This search looks for a crystal among 14 crystals that contain tin whose formation energy comes to −1.490 eV/atom, to within 0.100 eV/atom. Each is calculated in turn with r2SCAN in the unnamed plane-wave code.

Volume per atom of the candidates, from earlier calculations:

| candidate | volume per atom (Å³) |
|---|---|
| Zn2Sn2SbP3 (C2) | 24.6 |
| Sn3Pb (I-42d) | 29.0 |
| CuSn2 (fluorite) | 22.1 |
| SrSnO3 (Pnma) | 13.3 |
| SiGe2Sn3 (P3m1) | 28.2 |
| Zr3SnO8 (I-42m) | 11.4 |
| Au2Sn (I4/mmm) | 20.1 |
| ZrSnO4 (Pmma) | 12.5 |
| ZnSnP2 (I-42d) | 22.6 |
| ScPd2Sn (Heusler) | 17.5 |
| InAu2Sn (P-3m1) | 22.5 |
| Sn2C (antifluorite) | 21.0 |
| SnO2 (P3_221) | 16.7 |
| ZrSnO4 (I4_1/a) | 11.5 |

Guide for the selection: in earlier results for crystals that contain tin, volumes per atom and formation energies mostly rise together.

1. Run 1, SrSnO3: −2.484 eV/atom.
2. The result is below target, so ScPd2Sn, with a larger volume per atom of 17.5 Å³, is next. It gives −0.903 eV/atom.
3. The last two points, joined by a straight line, reach the target at volume per atom ≈ 15.9 Å³. Next SnO2 (16.7 Å³): −1.449 eV/atom.

The result is close enough to −1.490 eV/atom, so this crystal is the one. Search finished.